# Candidate films that contain sulfur for a prescribed electron affinity

We seek a crystal with an electron affinity of 3.82 eV, within 0.10 eV, among 10 films that contain sulfur. Each candidate is calculated in turn with r2SCAN+D4, using VASP 6.6.1. Before these calculations, all structures had been relaxed with r2SCAN.

The starting point is the band gap of each candidate, taken from earlier calculations. The table lists them.

| candidate | crystal structure | film | band gap (eV) |
|---|---|---|---|
| MgCdS2(11-20) | R3m | 8.1 Å | 2.903 |
| ZnS(110) | zinc blende | 11.4 Å | 2.932 |
| LaSO(110) | Cmce | 10.7 Å | 2.213 |
| MgS2(11-20) | R-3m | 3.9 Å | 2.119 |
| KAgSb2S4(100) | C2 | 17.1 Å | 1.507 |
| NaHS(001) | P2_1/m | 11.6 Å | 3.977 |
| Hg2TeS(11-20) | R3m | 8.8 Å | 0.993 |
| ZnCd2SeS2(100) | I-4m2 | 4.1 Å | 2.370 |
| SrSO3(010) | P2_1/m | 10.5 Å | 4.536 |
| HgS(10-10) | wurtzite | 7.2 Å | 0.912 |

Earlier work on films that contain sulfur links the band gap to the electron affinity inversely. Where the band gap is larger, the electron affinity mostly falls. This guides the selection. First, HgS(10-10) is examined. Its electron affinity is 4.83 eV. Too high a value calls for a larger band gap. The candidate MgS2(11-20), with 2.119 eV, is calculated next and gives 3.79 eV. It meets the target of 3.82 eV within the tolerance. The search ends after two runs.